**Matching a target minimum direct gap within crystals of three elements**

Search among 9 crystals of three elements for a minimum direct gap of 1.240 eV within 0.050 eV, calculating one candidate at a time with PBEsol in VASP.

The volume per atom of each candidate is known from earlier calculations.

```
candidate       volume per atom (Å³)
Ga5InP6 (R3)                   20.89
CaCO3 (R-3c)                   12.20
Ga4As3F3 (Cm)                  18.60
CaHF (P4/nmm)                  13.17
BaW2O6 (C2/m)                  14.96
NbAsO4 (P-1)                   13.34
Al5GaAs6 (Pm)                  22.89
K2PdC2 (P-3m1)                 23.46
La4PtO8 (Cmmm)                 14.09
```

The choice is guided by earlier results for crystals of three elements: where the volume per atom is larger, the minimum direct gap is mostly smaller.

First candidate: NbAsO4, minimum direct gap 2.307 eV.

To bring the result down, BaW2O6 was tried, having a larger volume per atom of 14.96 Å³. It gives 1.253 eV.

This crystal meets the target of 1.240 eV within tolerance. Search ends.